Using LAMMPS with rigid-ion Morse, several runs were made to find the pressure at which BaCaZr2O6 (P4/mmm) has a volume per atom of 14.38 Å³, allowing a difference of 0.04 Å³. It should be kept in mind that runs are possible only at 0, 3, 6 and 12 GPa.

A first run is made at 6 GPa, and it gives 13.96 Å³.

The current result is too low. From physics it is known that pressure lowers the volume per atom. Following this, the next run used 3 GPa and gave 14.17 Å³.

A straight line through the last two runs reaches the target at about 0.0 GPa. The nearest setting available is 0 GPa, which gives 14.39 Å³.

The result is within the tolerance, so the search is complete after three runs.

The table below lists all the runs described above, in the order in which they were made.

| pressure (GPa) | volume per atom (Å³) |
|---|---|
| 6 | 13.96 |
| 3 | 14.17 |
| 0 | 14.39 |